**Share of Se replaced by S required for a target density in HfPt2TeSe5 (Cm)**

The share of Se replaced by S at which HfPt2TeSe5 (Cm) has a density of 7.916 g/cm³ (tolerance 0.060 g/cm³) is determined from a series of PBE+D3(BJ) calculations with VASP 6.6.1. Calculations are available only at 0, 40, 60, 80 and 100 %.

Run 1: 40 %, result 8.402 g/cm³. Above target, direction unknown. A second run at 60 % gives 8.152 g/cm³. By a linear estimate from the two latest runs, the target lies at about 79 %. The run is made at 80 %, the nearest possible setting, and gives 7.936 g/cm³. The value of 7.936 g/cm³ at 80 % lies within the tolerance, and the search ends after three runs.